# Determination of the biaxial strain in the (0001) plane at which TaP (WC type) attains a target maximum zone-centre phonon frequency without LO shift

The aim was to find the biaxial strain in the (0001) plane for which the maximum zone-centre phonon frequency without LO shift of TaP (WC type) equals 361.46 cm⁻¹ to within 0.50 cm⁻¹. To this end, PBE calculations were run with GPAW 26.7.0. Runs are available at -1.2, 0, +1.2 and +2.4 % only.

The starting point was +2.4 %, for which 352.36 cm⁻¹ was found. A value below the target was obtained in the first run, which used a setting at one end of the range. The search is therefore continued on the one remaining side, with 0 %. The result is 359.55 cm⁻¹. A linear estimate from the two most recent runs gives about -0.6 %. Since -1.2 % is the nearest available setting, it was used. The result was 361.52 cm⁻¹. The tolerance is met, and the search is concluded with three runs in total.